At which biaxial strain in the (001) plane does the strain normal to the plane of BaSrZrHfO6 (F-43m) reach 0.53 %, within 0.10 %? We answer this with r2SCAN calculations in VASP. The calculations cover only the settings -2, -1, +1 and +2 %.

The search opens with a run at +1 %. It yields -0.47 %. The value so far is too low. Since a crystal that is stretched in a plane usually gets thinner across it, the next run moves to -2 %, which gives 1.03 %. A straight line through the two latest runs meets the target near -1.0 %. The closest setting on offer is -1 %. It returns 0.50 %. The value falls within the tolerance, which concludes the search.

The runs discussed so far are summarised in the following table, in chronological order.

```json
[
  {"strain (%)": 1, "normal strain (%)": -0.47},
  {"strain (%)": -2, "normal strain (%)": 1.03},
  {"strain (%)": -1, "normal strain (%)": 0.50}
]
```